Here I determine the biaxial strain in the (001) plane at which AgGaS2 (I-42d) reaches a mean nearest-neighbour distance of 2.394 Å, within 0.001 Å, by calculation with PBE in VASP. The settings available to me are 0, +1, +2 and +3 %, and nothing in between.

The first run, at 0 %, gives 2.378 Å. The result is too low. I know that stretching a crystal usually moves its atoms apart, so the next setting is +2 %. It gives 2.388 Å.

The straight line through the last two runs crosses the target at about +3.2 %. I therefore calculate at +3 %, the nearest setting, which yields 2.394 Å. With this I have met the target of 2.394 Å after three runs.